Locating a target longitudinal speed of sound among crystals that contain aluminium

Using r2SCAN in the unnamed code, candidates from 10 crystals that contain aluminium are calculated one after another to find a longitudinal speed of sound of 6.226 km/s, within 0.080 km/s. Listed below is the volume per atom of every candidate, as obtained in earlier calculations.

```
candidate   structure  volume per atom (Å³)
Zr3Al           Pm-3n                 21.29
AlGaInN3           Cm                 12.27
Al2GaSbAs2       P3m1                 24.98
ScAlIn2O6       P-6m2                 11.86
AlGaAu           R-3m                 18.34
Al4GaInN6          Cm                 11.34
TiAl2Pt          P3m1                 15.65
Al3Cu          P4/mmm                 14.61
TaAlPb2O6       Fm-3m                 12.07
ZnAlSeN           R3m                 15.57
```

Guiding the choice is a trend seen in earlier results for crystals that contain aluminium, where a larger volume per atom mostly goes with a lower longitudinal speed of sound. Starting with Al3Cu, the calculation gives 6.747 km/s. Since the result is above the target, the next candidate has a larger volume per atom. The choice is TiAl2Pt (15.65 Å³), which gives 5.207 km/s. Linear estimation from the last two results suggests a volume per atom of about 14.96 Å³. With 15.57 Å³, ZnAlSeN is the nearest candidate left. It yields 6.208 km/s. With this result, the crystal sought has been found.